We want the mean nearest-neighbour distance of NbVBC (R3m) to come to 2.1637 Å, within 0.0004 Å, and ask which strain along [0001] under uniaxial stress achieves this. The answer comes from PET-MAD-S 1.6 calculations in UPET 0.3.1. Only the settings 0, +1, +2 and +3 % are open to calculation, and no values in between can be tried.

We begin at +1 % and obtain 2.1660 Å. So far the value is too high. Physics gives a clear hint here: stretching a crystal usually moves its atoms apart. Following that hint, we move to 0 % and obtain 2.1636 Å. That is close enough to the target of 2.1637 Å, so we stop.